# Finding a crystal with a given defect formation energy among fluorine vacancies

Goal: a defect formation energy of 6.407 eV (tolerance 0.200 eV) among 12 fluorine vacancies. Method: PBEsol in Quantum ESPRESSO, one candidate per run. For each candidate, the maximum shift of a host atom from earlier calculations is as follows.

```
candidate	crystal structure	defect	max. shift of a host atom (Å)
LiF	I4/mmm	F vacancy, −1.6% biaxial strain in the (001) plane, cell of 31 atoms	0.046
CaCdF4	R-3m	F vacancy (next to 3 Ca and 1 Cd), cell of 23 atoms	0.270
Mg3NF3	Pm-3m	F vacancy, cell of 27 atoms	0.027
Y2PF3	Cmmm	F vacancy (site 1 of 2), cell of 23 atoms	0.178
LaOF	P4/nmm	F vacancy, cell of 23 atoms	0.036
Ba3CdF8	Pm	F vacancy (site 6 of 8), cell of 23 atoms	0.732
K2GeF6	P-3m1	F vacancy, cell of 26 atoms	0.204
BaPbF6	R-3m	F vacancy, +1.6% biaxial strain in the (0001) plane, cell of 23 atoms	0.358
AlF3	R-3c	F vacancy, cell of 31 atoms	0.079
Li4NF	I4_1/a	F vacancy, cell of 23 atoms	0.046
CsBrF4	Immm	F vacancy (site 1 of 3), cell of 23 atoms	0.175
CsF	rock salt	F vacancy, cell of 31 atoms	0.102
```

Earlier results for fluorine vacancies link the two properties: a larger maximum shift of a host atom mostly means a lower defect formation energy. I pick the candidate accordingly. I started with the F vacancy in Li4NF and obtained 6.203 eV. To bring the value up, I picked the F vacancy in Mg3NF3, with a smaller maximum shift of a host atom (0.027 Å), and got 6.564 eV. This is the crystal the search was meant to find, and no further candidates need checking.